Using LDA in Quantum ESPRESSO, we look for the biaxial strain in its plane that brings the mean nearest-neighbour distance of WS2 (single layer) to 2.3885 Å, allowing a tolerance of 0.0010 Å. It should be kept in mind that the calculations were restricted to 0, +0.75, +1.5 and +3 %.

The search opens with a run at +3 %, which gives 2.4038 Å.

The current value is too high, and the physics offers a clear guide here: stretching a crystal usually moves its atoms apart. Following this, the search turns to +0.75 %, where the value is 2.3887 Å.

With 2.3887 Å at +0.75 %, the target is met, and the search is complete after two runs.